# A search over the share of Ga replaced by B for the volume per atom of ScAlGa2N4 (P3m1)

At which share of Ga replaced by B does the volume per atom of ScAlGa2N4 (P3m1) come to 11.92 Å³, within 0.10 Å³? This is determined here with r2SCAN calculations carried out in VASP 6.6.1. Only the settings 0, 16.7, 66.7, 83.3 and 100 % are available for the runs.

The search begins at 83.3 %, where the result is 9.48 Å³. This is too low, and a single run does not show which way the setting should move, so a second run is made at 66.7 %. It gives 9.85 Å³. Since the target has not yet been reached but the direction is correct, the next calculation goes further, to 16.7 %, and gives 11.37 Å³.

The last step went in the right direction but not far enough, so the next run is made further on, at 0 %. It gives 11.93 Å³. This is within the tolerance, and the search ends here after four runs. By interpolation between the calculated results, exactly 11.92 Å³ would correspond to a setting of about 0.3 %.